# The Fermi velocity of MnCo (WC type) as a function of the strain along [0001] under uniaxial stress

To find out at which strain along [0001] under uniaxial stress the Fermi velocity of MnCo (WC type) equals 3.38 ×10⁵ m/s to within 0.01 ×10⁵ m/s, a series of LDA calculations was run in Quantum ESPRESSO. Only the settings -3, -1.5, 0, +1.5 and +3 % were available for the runs.

At 0 %, the first calculation gives 3.33 ×10⁵ m/s. Because the value is too low and the direction is not yet known, the next run was made at +1.5 %, and it gives 3.30 ×10⁵ m/s.

From a linear estimate based on the last two runs, the target should be reached at about -2.5 %. Running at the nearest available setting, -3 %, gives 3.38 ×10⁵ m/s. With 3.38 ×10⁵ m/s at -3 %, the target of 3.38 ×10⁵ m/s is met, and the search was completed in three runs.